### Search over biaxial strain in the (100) plane for a set volume per atom of Ni2CuRu2 (C2/m)

Question: at which biaxial strain in the (100) plane does the volume per atom of Ni2CuRu2 (C2/m) reach 11.79 Å³, within 0.01 Å³? Calculations with PBEsol in VASP are used to find out. Runs can be done only at -2.4, -1.6, -0.8 and 0 %.

At -2.4 % the result is 11.61 Å³. Stretching a crystal usually gives it more volume. With the value too low, that points to -0.8 % as the next setting. Result: 11.79 Å³. Close enough to 11.79 Å³. Stopped after two runs.